Which of these 12 crystals of three elements has an effective electron mass of 0.306 mₑ, within 0.020 mₑ? I calculate the effective electron mass one candidate at a time, with LAK in VASP 6.6.1. The structures were relaxed beforehand with r2SCAN.

From previous calculations, the candidates have the following minimum direct gaps:

\begin{tabular}{lrr}
\hline
candidate & structure & minimum direct gap (eV) \\
\hline
GaAlAs2 & Cm & 1.815 \\
MnGeO3 & R-3 & 2.402 \\
SiGeO4 & P312 & 5.033 \\
MgZn3O4 & Cm & 2.029 \\
ZrSi2O6 & C222 & 5.380 \\
ZnCd7Se8 & P3m1 & 1.451 \\
SiCO4 & P-6m2 & 5.545 \\
Zr3HfSe8 & Amm2 & 0.928 \\
Si5Ge6Sn & Cm & 0.799 \\
Sc3AlO6 & R-3 & 4.961 \\
Mg5Te4S & R3m & 2.665 \\
Mg3Hf2O7 & Cmc2\_1 & 5.510 \\
\hline
\end{tabular}

For crystals of three elements, I know from earlier results that the effective electron mass is mostly larger when the minimum direct gap is larger. I pick candidates accordingly.

The first calculation, for Mg3Hf2O7, gives 0.462 mₑ.

Too high. Moving to a smaller minimum direct gap, the next choice is SiGeO4 (5.033 eV), which yields 0.533 mₑ.

Against expectation, SiGeO4 ends up further from the target. Other things besides the minimum direct gap matter. I carry on. We're above the target, so we pick Sc3AlO6, whose minimum direct gap of 4.961 eV is smaller. That gives 2.603 mₑ.

Sc3AlO6 went the wrong way, contrary to the rule of thumb. The minimum direct gap does not decide everything. The search goes on. We were above the target. Following the rule of thumb, we tried Si5Ge6Sn, whose minimum direct gap of 0.799 eV is smaller. The result was 0.291 mₑ.

This crystal meets the target. Done after four runs.